## Finding a wanted elastic constant C44 among crystals of three elements

Here we go through 9 crystals of three elements, calculating the elastic constant C44 of one at a time with SCAN in VASP 6.6.1, until one reaches 29.0 GPa within 2.0 GPa.

Earlier calculations give the mean nearest-neighbour distance for every candidate, as listed here.

```
candidate                   mean nearest-neighbour distance (Å)
La3PbC (Pm-3m)                                            2.826
CsCuCl3 (cubic perovskite)                                2.662
Al4SbAs3 (P-43m)                                          2.496
YRuBi (half-Heusler)                                      2.859
ZrPtGe (half-Heusler)                                     2.652
YAlN2 (P4/mmm)                                            2.280
YAlO3 (R32)                                               2.003
SrZrO3 (cubic perovskite)                                 2.244
Al2SbAs (P-4m2)                                           2.533
```

Earlier work on crystals of three elements shows that their elastic constants C44 mostly fall as their mean nearest-neighbour distances grow, so the mean nearest-neighbour distance of a candidate is a fair guide to its elastic constant C44. Our first choice is Al4SbAs3, with a result of 53.0 GPa. Since the value is too high, we move to ZrPtGe, which has a larger mean nearest-neighbour distance (2.652 Å). The result is 89.2 GPa. The rule of thumb fails for ZrPtGe, whose result lies further from the target. So the mean nearest-neighbour distance is only part of the story, and we go on. We need a lower value, so we choose La3PbC with its larger mean nearest-neighbour distance of 2.826 Å. It gives 38.3 GPa. A linear estimate from the last two results places the target near a mean nearest-neighbour distance of 2.858 Å. The closest remaining candidate is YRuBi, with 2.859 Å. It gives 29.7 GPa. This crystal meets the target of 29.0 GPa, so the search stops after four runs.